**Finding the share of Cu replaced by Cd at which Cu7Pd (Pmmm) has the desired lattice parameter b**

For Cu7Pd (Pmmm), the share of Cu replaced by Cd is sought at which the lattice parameter b equals 5.276 Å to within 0.030 Å. The calculations use LDA in VASP. Only the settings 0, 3.57, 7.14 and 14.29 % are available for runs.

A first run is made at 0 %. It gives 5.109 Å. The first value, obtained at the extreme setting, falls short of the target. Only one side is left open, and the next run, with 7.14 %, gives 5.192 Å. By a linear estimate from the last two runs, the target lies near 14.4 %. The closest available setting, 14.29 %, gives 5.345 Å. No setting meets the tolerance. The target of 5.276 Å lies between the results for 7.14 % and 14.29 %, which are neighbouring settings, but neither result is close enough. The closer of the two is 14.29 %, with 5.345 Å. A straight line between the two results reaches the target at about 11.1 %.